Which crystal should we pick? The candidates are 11 crystals that contain thallium. The goal is a band gap on the k-point mesh of 3.18 eV, within 0.10 eV. We compute the band gap on the k-point mesh of each candidate separately, with PBE+U in VASP 6.6.1. Zero stands for any gap under 0.1 eV. Earlier calculations give the formation energy of each candidate. They are listed below.

```
candidate              formation energy (eV/atom)
Ga2Tl2Co2O9 (Pbam)                          -1.44
La2TlCoO6 (P2_1/c)                          -2.50
CaTlNiO4 (P2_12_12_1)                       -1.60
TaMnTlO4 (P4_322)                           -2.29
CrTlO3 (Pnma)                               -1.69
LiMn4TlO10 (Pm)                             -1.53
GaTlFeF6 (P4_2nm)                           -2.56
MnTl4AgF9 (Pmc2_1)                          -2.14
NaTlCo2O4 (C2/m)                            -1.24
Tb2V2Tl2O7 (P-3m1)                          -2.35
Na2Tl2Fe2O7 (P-3m1)                         -1.17
```

For crystals that contain thallium, past results show a trend. When the formation energy is higher, the band gap on the k-point mesh is mostly smaller. We let this guide the search. Candidate one is Ga2Tl2Co2O9, with a result of 0.00 eV. To bring the value up, the next candidate has a lower formation energy: GaTlFeF6 (-2.56 eV/atom). The result is 3.33 eV. A linear estimate gives a formation energy of about -2.51 eV/atom. We choose La2TlCoO6, whose formation energy of -2.50 eV/atom is the closest remaining. The calculation gives 0.98 eV. So far, nothing fits. Our rule, applied to the results, narrows the formation energy to the range from -2.56 eV/atom to -2.50 eV/atom. We have no untried crystal in that range. The best we found was GaTlFeF6, at 3.33 eV.